Share of Br replaced by Cl needed for a chosen lattice parameter a in Rb2SnBr6 (Fm-3m)

This search finds the share of Br replaced by Cl for which the lattice parameter a of Rb2SnBr6 (Fm-3m) equals 10.3024 Å within 0.0300 Å. Calculations: PBEsol, VASP. The available settings are 0, 33.3, 66.7, 83.3 and 100 %. No other settings can be run.

A first calculation at 0 % returns 10.6269 Å. After a first run at the end of the range that came out too high, only one direction is left. 66.7 % gives 10.2864 Å.

That matches 10.3024 Å within the tolerance, and the search is done. Exactly 10.3024 Å would need about 63.6 %, by interpolation between runs.